At which pressure does the volume per atom of WMoSe3S (P2_1/m) reach 19.329 Å³, within 0.030 Å³? Calculations with r2SCAN+D3(BJ) in VASP answer this. At settings other than 0, 0.5, 1 and 1.5 GPa, no runs can be done.

A first calculation at 0 GPa returns 19.912 Å³.

Next is 1 GPa, chosen because pressure lowers the volume per atom and the value so far is too high. It gives 19.499 Å³.

A straight line through the last two runs reaches the target at about 1.41 GPa. The nearest available setting, 1.5 GPa, gives 19.322 Å³.

This falls within the tolerance, so the search for 19.329 Å³ ends with three runs.